This section searches for the pressure at which Cu3Ir (Cmmm) has a density of 13.82 g/cm³, within 0.03 g/cm³. The runs use LDA in SIESTA. No values are stored for settings other than 0, 4, 8 and 12 GPa.

First, at 8 GPa: 13.62 g/cm³.

It is known that pressure raises the density. With the current value too low, the next setting is 12 GPa, and it gives 13.82 g/cm³.

That result is close enough to 13.82 g/cm³, and the search stops after two runs.